The Fermi velocity of Fe3Si (Fm-3m) as a function of pressure, with a search for a target value

Here I determine, with PBEsol calculations in GPAW 26.7.0, the pressure at which Fe3Si (Fm-3m) has a Fermi velocity of 1.961 ×10⁵ m/s within 0.030 ×10⁵ m/s. Only the settings 0, 5, 10 and 20 GPa can be calculated here.

My first run is at 0 GPa and yields 2.213 ×10⁵ m/s. At the extreme setting used first, the computed value is too high. The remaining settings lie on a single side, and 10 GPa is taken next. It gives 1.775 ×10⁵ m/s.

A straight line through the last two runs reaches the target at about 5.8 GPa. The nearest available setting is 5 GPa, which gives 1.961 ×10⁵ m/s. That is close enough to the target of 1.961 ×10⁵ m/s, and the search ends here.